Locating a target mean nearest-neighbour distance among crystals of space group Pmmn

The task is to pick, from 14 crystals of space group Pmmn, a crystal with a mean nearest-neighbour distance of 1.94 Å within 0.02 Å. We calculate the mean nearest-neighbour distance with r2SCAN+rVV10 in the unnamed code, one candidate at a time. The candidates and their known mean atomic mass are these:

```
candidate,mean atomic mass (u)
MgCo2O4,29.45
HfTiO4,48.39
Ta2O5,63.13
Nb2S5,49.44
TiTaC2,63.21
HfBrN,90.80
V2O5,25.98
Nb2O5,37.97
CdCo2O4,42.04
ZrHfO4,55.62
VNi4Mo,63.61
VClO,34.13
CaCo2O4,31.71
HfNbO4,55.90
```

Earlier results help here. Among crystals of space group Pmmn, those whose mean atomic mass is higher mostly have a mean nearest-neighbour distance that is larger, and this guides the choice. A first calculation for Nb2O5 yields a mean nearest-neighbour distance of 1.86 Å. The result is too low. Following the rule of thumb, we pick CdCo2O4, which has a higher mean atomic mass of 42.04 u, and obtain 1.94 Å. This crystal is the one we were looking for, found after two runs.